The aim was to find the thickness of a hydrogen-capped film with (100) faces for which the minimum direct gap of Si3Sn (P2/m) equals 0.693 eV within 0.050 eV. All runs used LDA in CP2K. The crystal structures had previously been relaxed with r2SCAN. Calculations are available only at the following settings: 5.7, 11.4, 17.1 and 22.8 Å.

An initial calculation at 5.7 Å yields 1.383 eV.

The first run used the extreme setting and returned a value that was too high. This left settings on a single side of it, of which 11.4 Å was tried next. The result was 0.662 eV.

This agrees with the target of 0.693 eV within the tolerance, and the search ends after two runs.